One candidate at a time, WC calculations in SIESTA 5.4.2 are used to find which of 12 crystals that contain zinc reaches a mean nearest-neighbour distance of 2.362 Å, to within 0.030 Å.

For every candidate the mean atomic mass is known beforehand. It is given below.

<table>
<tr><th>candidate</th><th>structure</th><th>mean atomic mass (u)</th></tr>
<tr><td>Zn3MoN4</td><td>Pmn2_1</td><td>43.5</td></tr>
<tr><td>ZnBeTeSe</td><td>P3m1</td><td>70.2</td></tr>
<tr><td>Zn3Sb2</td><td>Pn-3m</td><td>87.9</td></tr>
<tr><td>HfZn2</td><td>cubic Laves</td><td>103.1</td></tr>
<tr><td>Zn3HgSeS3</td><td>P3m1</td><td>71.5</td></tr>
<tr><td>ZnSnTeSe</td><td>P3m1</td><td>97.7</td></tr>
<tr><td>HfZn3</td><td>I4/mmm</td><td>93.7</td></tr>
<tr><td>Sc3Zn2GaO8</td><td>R-3m</td><td>33.1</td></tr>
<tr><td>CaZn2</td><td>Imma</td><td>56.9</td></tr>
<tr><td>ZnHg2TeSe2</td><td>Immm</td><td>125.4</td></tr>
<tr><td>ZnO</td><td>P4_2/mnm</td><td>40.7</td></tr>
<tr><td>ZnCdSiO4</td><td>Imma</td><td>38.6</td></tr>
</table>

The selection was guided by earlier results for crystals that contain zinc, according to which those with a higher mean atomic mass mostly have a larger mean nearest-neighbour distance.

1. First run, Zn3MoN4: mean nearest-neighbour distance 1.928 Å.
2. Since the result is too low, Zn3HgSeS3 follows, its mean atomic mass being higher at 71.5 u. It gives 2.380 Å.

This result meets the target of 2.362 Å, so the crystal sought has been found, after two runs.